In this search, the setting that changes is the strain along [100] under uniaxial stress, and the goal is a band gap of 2.17 eV for Ba2TiSnO6 (P4/mmm), within 0.01 eV. All runs use PBEsol in VASP. Only the following settings can be computed: 0, +1, +2 and +3 %.

The first run, at 0 %, gives 2.38 eV. The first run already used a setting at one end of the available range, and its result came out too high. That leaves only settings on one side to try, so the next run uses +1 %. It gives 2.32 eV. If the result changed in a straight line, the target would lie at about +3.5 %. The run at +3 %, the nearest available setting, gives 2.17 eV. With 2.17 eV at +3 %, the 2.17 eV target is met after three runs.